Here 14 crystals that contain tin are screened for an effective electron mass of 0.132 mₑ, with a tolerance of 0.020 mₑ, by calculating one candidate after the other with PBEsol in VASP.

The candidates and their band gaps, as obtained in earlier calculations, are as follows:

| candidate | structure | band gap (eV) |
|---|---|---|
| TiSnO4 | P312 | 3.3 |
| Cs2SnI3Cl3 | R3m | 0.8 |
| Sr3ZrSn2O9 | Cmmm | 2.6 |
| SrCaSn2O6 | I-42m | 2.0 |
| Mg4SiSnO8 | F-43m | 3.1 |
| BaSn2PbS4 | C2/m | 0.7 |
| Si3SnO8 | Pmmm | 3.0 |
| TaAlSn2O6 | Fm-3m | 1.8 |
| Hf2TiSnO8 | Immm | 1.9 |
| Na2HgSnSe3S | Cm | 0.3 |
| Hf4SiGeSn2O16 | P-4m2 | 3.2 |
| ZrSn5N8 | F-43m | 0.7 |
| Tl2SnBr6 | Fm-3m | 0.9 |
| Sc2SiSnO7 | Cm | 3.9 |

Since earlier results for crystals that contain tin show that a larger band gap mostly comes with a larger effective electron mass, that relation is used to decide which candidate to try. First up is Tl2SnBr6, with a result of 0.237 mₑ. The result is too high, so a crystal whose band gap is smaller comes next. That is ZrSn5N8 (0.7 eV), which gives 0.130 mₑ. That does it: ZrSn5N8 gives 0.130 mₑ, found in two runs.